## The volume per atom of Cu2ZnSnSe4 (I-42m) and the strain along [100] under uniaxial stress needed to reach a given value

Our aim is to find the strain along [100] under uniaxial stress at which Cu2ZnSnSe4 (I-42m) has a volume per atom of 22.82 Å³, within 0.01 Å³. To this end we carry out a series of PET-MAD-S 1.6+D3(BJ) calculations in UPET. The only settings at which we can run the calculation are -1.6, -0.8, 0, +0.8 and +1.6 %.

At 0 %, the first calculation gives a value of 22.75 Å³. We know that stretching a crystal usually gives it more volume. With the current value too low, this points us toward +0.8 %, and the run there gives 22.79 Å³.

A straight line through the last two runs reaches the target at about +1.40 %. The nearest available setting is +1.6 %, which gives 22.82 Å³. That falls within the tolerance, so no further runs are needed, and the search is complete after three runs.